## Tuning the volume per atom of Al2GaAsP2 (P3m1) by biaxial strain in the (0001) plane

Task: find the biaxial strain in the (0001) plane at which Al2GaAsP2 (P3m1) has a volume per atom of 22.822 Å³ (tolerance 0.050 Å³). Calculations are run with GFN1-xTB in tblite 0.8.0. The available settings are limited to 0, +1, +2 and +3 %.

At 0 %, 21.877 Å³ is obtained.
The value so far is too low. Since stretching a crystal usually gives it more volume, the next setting was taken on the side this indicates: +1 %, which gave 22.196 Å³.
The linear estimate is about +3.0 %. Nearest setting: +3 %. Result: 22.850 Å³.
The result lies within the tolerance of the target, so the search was ended after three runs.